**Finding the pressure that gives Ru (hcp) the wanted bulk modulus**

The task here is to find the pressure at which Ru (hcp) has a bulk modulus of 393.03 GPa, allowing 2.00 GPa either way. The calculations use PBEsol in VASP. The settings at which I am able to carry out runs are 0, 3, 6 and 9 GPa.

I begin at 0 GPa, which gives 350.94 GPa. My first run used a setting at the end of the range, and its value came out too low. Only settings on one side remain, so I try 6 GPa next, which gives 379.76 GPa. The linear estimate from the last two runs puts the target at about 8.8 GPa. The nearest setting I can use is 9 GPa, and there I get 393.96 GPa. With this I have reached 393.03 GPa within the tolerance, after three runs in all.

The following table gives all of these runs in the order in which I made them.

```
pressure (GPa),bulk modulus (GPa)
0,350.94
6,379.76
9,393.96
```